**Biaxial strain in the (010) plane needed to reach a target volume per atom in TaNbAsP (Pc)**

At which biaxial strain in the (010) plane does the volume per atom of TaNbAsP (Pc) reach 17.20 Å³, within 0.04 Å³? This is answered here by calculations with PBE in VASP. Keep in mind that runs exist only for -1.6, -0.8, 0, +0.8 and +1.6 %, so the answer must be one of these settings.

The first run, at 0 %, gives 16.79 Å³. The value so far is too low. Since stretching a crystal usually gives it more volume, the next setting to try is +0.8 %, which gives 17.00 Å³. The last two results, joined by a straight line, reach the target at about +1.56 %. Taking the nearest available setting, +1.6 %, gives 17.22 Å³. Since this lies within the tolerance, the search is finished.